A crystal with an elastic constant C44 of 146 GPa (tolerance 5 GPa) is sought among 12 crystals of space group P6/mmm. Each candidate is calculated in turn, using MACE-MPA-0 in MACE. The table below lists the formation energy for each candidate, as obtained in earlier calculations.

```
candidate,formation energy (eV/atom)
LaAl3Ag2,-0.381
CdCo,0.317
BaGe5,-0.156
YSc3B8,-0.762
CoNiSn2,-0.168
RhPb,-0.063
YZrCo6B4,-0.507
LaDyRu6B4,-0.439
VCo6Si6,-0.457
GaRh3Ge2,-0.452
MgCo6Si6,-0.425
LaYRu6B4,-0.429
```

In earlier results for crystals of space group P6/mmm, the elastic constant C44 is mostly lower where the formation energy is higher. This was taken as a guide for the search among crystals of space group P6/mmm. First run, CoNiSn2: elastic constant C44 58 GPa. Since the result is too low, YZrCo6B4 follows, its formation energy being lower at −0.507 eV/atom. It gives 145 GPa. This crystal is the one sought, and the search ends here.